Which of 13 crystals that contain germanium has an effective electron mass of 0.437 mₑ, within 0.020 mₑ? Effective electron mass is calculated one candidate at a time with rVV10 in VASP. Band gap for each candidate, from earlier calculations:

| candidate | structure | band gap (eV) |
|---|---|---|
| HfGe3Sn2O9 | P4mm | 1.518 |
| In2Ge2O5 | P-3m1 | 0.326 |
| MgHfGe2O5 | P3m1 | 0.751 |
| BaMoGeO6 | P312 | 1.551 |
| GeSnO2 | Cmc2_1 | 1.477 |
| Sc2Ge2Te5 | P-3m1 | 0.723 |
| GeBiSb3S7 | P3m1 | 0.433 |
| HgGe2Br6 | P-3m1 | 1.664 |
| HfTi2Ge3O9 | P4mm | 1.522 |
| GeBi2Te4 | R-3m | 0.492 |
| Ge4SnTe4S | R3m | 0.627 |
| Ge4Se3S | R3m | 0.432 |
| Sc2Ge2O5 | P-3m1 | 1.067 |

In earlier results for crystals that contain germanium, the effective electron mass is mostly larger when the band gap is larger. This is used to pick candidates.

1. The first candidate, GeBi2Te4, gives 0.123 mₑ.
2. That is too low, so the next candidate has a larger band gap: GeSnO2, with 1.477 eV. It gives 0.431 mₑ.

It is within tolerance, so this is the crystal sought.